Value of biaxial strain in the (0001) plane giving a required strain normal to the plane for Zr3Hf2Se3S7 (P3m1)

Which biaxial strain in the (0001) plane gives Zr3Hf2Se3S7 (P3m1) a strain normal to the plane of 0.660 %, within 0.100 %? This is determined with rev-vdW-DF2 in VASP. Runs are possible only at the following settings: -3, -1.5, +1.5 and +3 %.

First run at -3 %: 1.260 %.

So far the result is too high, and because a crystal that is stretched in a plane usually gets thinner across it, the search moves to +1.5 %: -0.694 %.

The last two runs, joined by a straight line, put the target at about -1.6 %. The run at -1.5 %, nearest available, gives 0.641 %.

This meets the target within the tolerance. The search ends after three runs.